This search asks which of 13 crystals that contain scandium has a band gap of 1.470 eV to within 0.100 eV. Candidates are calculated one by one with RPBE, using GPAW 26.7.0. All calculations start from structures relaxed with PBEsol. The known mean atomic mass of each candidate is given in the following table.

```
candidate     structure  mean atomic mass (u)
ScInO3         P6_3/mmc                  41.6
ScAl2B3N6          P31m                  17.9
ScTaSbP          P6_3mc                  94.7
Sc3InO6              Pc                  34.6
ScZr2CuO6         I-42m                  38.7
ScTaNbAlO8           Cm                  39.5
ScInCo6N2        P4/mmm                  54.1
ScInSiSnO7           P1                  38.1
Sc2GeSnSb2S8       C222                  55.8
ScGaInN3             Pm                  45.3
ScAlN2         I4_1/amd                  25.0
Sc2ZnSnO6         P-6m2                  37.0
ScTaSbP           P-6m2                  94.7
```

In earlier results for crystals that contain scandium, a higher mean atomic mass usually came with a smaller band gap. The search makes use of this. First we calculate ScInO3 and obtain 2.555 eV. Since the value is too high, we move to Sc2GeSnSb2S8, which has a higher mean atomic mass (55.8 u). The result is 0.245 eV. A straight line through the last two points reaches the target at a mean atomic mass near 48.3 u. The best match left is ScGaInN3, with a mean atomic mass of 45.3 u, which gives 0.730 eV. We did not find the crystal we were looking for. The results and the guiding rule narrow the mean atomic mass down to the range from 41.6 u to 45.3 u, yet no untried candidate on our list sits inside it. Of everything computed, ScGaInN3's value of 0.730 eV came closest.